Among 11 crystals of space group I-4, we want one whose lattice parameter a is 5.85 Å, within 0.04 Å. The lattice parameter a is calculated for each candidate in turn, with LAK in VASP 6.6.1. The table gives the mean atomic mass of each candidate, which is known in advance.

| candidate | mean atomic mass (u) |
|---|---|
| Ba2WTeO8 | 59.5 |
| WPb2TeO8 | 71.2 |
| LiLaMo2O8 | 38.8 |
| ZnAlGaSe4 | 68.3 |
| Sr2WTeO8 | 51.2 |
| BeTeO4 | 33.4 |
| BeSO4 | 17.5 |
| K2BaGeO4 | 44.0 |
| MgZnGe2As4 | 66.8 |
| Ca2WTeO8 | 43.3 |
| Cd2SnPbP4 | 84.3 |

Within crystals of space group I-4, the lattice parameter a is mostly larger when the mean atomic mass is higher, based on earlier results. We lean on that here.

First up is Ca2WTeO8, with a lattice parameter a of 5.29 Å. That is too low, so we move to a crystal with a higher mean atomic mass: MgZnGe2As4, at 66.8 u. It gives 5.88 Å. So this is the one, and the search ends here.